We want to know at what pressure the mean nearest-neighbour distance of GeTe (R3m) comes to 2.819 Å, give or take 0.002 Å. To find out, we run SCAN in VASP 6.6.1. The available settings are 0, 1.5, 3, 4.5 and 6 GPa. Nothing in between can be computed.

Starting at 0 GPa, we obtain 2.838 Å.

The result so far is too high. Since pressure usually brings the atoms closer together, the next run uses 1.5 GPa, which gives 2.829 Å.

The linear estimate from the last two runs is about 3.2 GPa. At 3 GPa, the nearest available setting, we get 2.819 Å.

That is close enough to 2.819 Å, and the search ends after three runs.